Goal: find the pressure at which the lattice parameter c of Si5Ge (I-4m2) reaches 16.3547 Å, within 0.0100 Å. Calculations with TPSS in VASP are used to answer this. Of all possible settings, only 0, 1, 2 and 4 GPa can be used in a run.

A first run is made at 0 GPa and gives 16.4759 Å.

Result too high at this point. It is known that pressure usually shortens the lattice parameters. Following that, 2 GPa was tried and gave 16.3553 Å.

Close enough to 16.3547 Å. Done after two runs.